The task is to find the pressure giving LaYCo2Si2 (P4mm) a mean nearest-neighbour distance of 2.5317 Å, to within 0.0010 Å. Runs are done with PET-OMat-S in UPET 0.3.1. Only the settings 0, 2, 4 and 6 GPa are available for runs.

Starting at 0 GPa gives 2.5389 Å. So far the result is too high, and pressure usually brings the atoms closer together. The search therefore moves to 4 GPa, giving 2.5194 Å. A straight line through the last two results meets the target at about 1.5 GPa, so we run at the nearest available setting, 2 GPa, and get 2.5315 Å. This is close enough to the target, and the search ends after three runs.